We ask at which pressure the lattice parameter a of YGa2N3 (Cm) reaches 12.113 Å, within 0.010 Å. We answer this with PET-OMAD-S calculations in UPET. Calculations are available only at 0, 2.5, 5 and 7.5 GPa.

The initial setting is 7.5 GPa. It yields 11.985 Å. The current result is too low. It is known that pressure usually shortens the lattice parameters. This points to 5 GPa, which yields 12.107 Å. It matches 12.113 Å within the tolerance. The search ends after two runs.